Finding the biaxial strain in the (001) plane that gives Si3Ge3N8 (Imm2) the wanted density

To find out at which biaxial strain in the (001) plane the density of Si3Ge3N8 (Imm2) equals 5.20 g/cm³ within 0.01 g/cm³, a series of PBEsol runs was made in Quantum ESPRESSO. Keep in mind that results exist only at 0, +1, +2 and +3 %.

At +2 %, the first result is 5.27 g/cm³.
So far the result is too high. We know that stretching a crystal usually lowers its density, so the search moves to +3 %. That run gives 5.20 g/cm³.
That is within the tolerance, so the search stops here.